# Selection by Grüneisen parameter among crystals of two elements

The task is to find which of 13 crystals of two elements has a Grüneisen parameter of 2.19, within 0.03. The Grüneisen parameter is calculated for one candidate at a time with PET-OMAD-S in UPET 0.3.1. For each candidate, the bulk modulus is available from earlier work and is summarised here.

```
candidate   structure  bulk modulus (GPa)
Al3Cu            Cmmm               90.85
NaF         rock salt               46.04
BaPd5          P6/mmm              114.82
Mn2B           I4/mcm              305.00
CuIr          WC type              250.17
PdRh3      Cu3Au type              267.46
CaPd5          P6/mmm              134.93
CuMo3      Cu3Au type              231.61
WSi2           P6_222              215.12
InAg3      Cu3Au type               93.88
TiRh3      Cu3Au type              233.40
YGe              Cmcm               80.51
Mg3As2          P-3m1               54.07
```

For crystals of two elements, previous results indicate that the Grüneisen parameter is mostly larger when the bulk modulus is higher. This is used to order the candidates.

1. First, NaF was calculated, giving 1.63.
2. The value lies below the target. The next calculation was for CuMo3, which has a higher bulk modulus (231.61 GPa), and the result was 2.18.

This identifies the crystal in question, and no further candidates were examined.